For Ni2TeCS2 (P2_1), we look for the biaxial strain in the (001) plane at which the volume per atom comes to 15.863 Å³, allowing 0.020 Å³ either way. We use PET-OMat-S in UPET 0.3.1 for each calculation. Only the settings -1, -0.5, 0, +0.5 and +1 % can be used for the runs, so we have to pick from this list.

Our first run is at -0.5 %. It gives 15.598 Å³. Our result is too low, so we need to move the setting. We know that stretching a crystal usually gives it more volume. That points us to 0 %, which gives 15.687 Å³. A linear estimate based on the last two runs points to about +0.99 %. At +1 %, the nearest available setting, the result is 15.873 Å³. Good, that lies within the tolerance of the target value. The search ends here.